This section determines the pressure at which SrNiTeO (Cmcm) has a density of 6.415 g/cm³, to within 0.030 g/cm³, using PBEsol calculations in the unnamed code. Only a fixed set of settings could be run, namely 0, 2, 4 and 6 GPa.

My first calculation was made at 0 GPa and gave 5.834 g/cm³. It is known that pressure raises the density. Because the current value was too low, this pointed to 2 GPa as the next setting, and the run there gave 6.076 g/cm³.

From a straight line through the previous two runs, I estimated about 4.8 GPa. The nearest setting available was 4 GPa, where the value came out as 6.268 g/cm³. A straight line through the last two runs reaches the target at about 5.5 GPa. The nearest available setting is 6 GPa, and it gave 6.430 g/cm³. This is within the tolerance, so the search ended there after four runs.